## Choosing the biaxial strain in the (0001) plane at which AlBN2 (P3m1) attains a required minimum direct gap

This section looks for the biaxial strain in the (0001) plane at which the minimum direct gap of AlBN2 (P3m1) comes to 4.789 eV (to within 0.020 eV). The calculations use PBEsol in VASP. Runs are possible at -3, -2, -1 and 0 % and at no other settings.

The search starts at -3 %. The result there is 4.299 eV. With the first run already at an end of the range and its value too low, there was just one direction left to go. Moving that way to -1 % gave 4.684 eV.

The last two points, joined by a straight line, reach the target at about -0.5 %. The closest available setting, 0 %, gives 4.795 eV. The result falls within the tolerance, so no further runs are needed. In all, three runs were made.